### Choosing the biaxial strain in the (100) plane at which MnCo4Ni3 (P-4m2) attains a required density

At which biaxial strain in the (100) plane does the density of MnCo4Ni3 (P-4m2) reach 8.666 g/cm³, to within 0.010 g/cm³? Calculations with PET-OMat-S in UPET are used to find out. Calculations can be run only at the following settings: -1.6, -0.8, 0, +0.8 and +1.6 %.

The first run, at 0 %, gives 8.768 g/cm³. As things stand the result is too high. We know that stretching a crystal usually lowers its density, and this points towards +1.6 %. That setting gives 8.671 g/cm³. This meets the target. The setting sought is +1.6 %, where the value is 8.671 g/cm³, and two runs were needed to find it.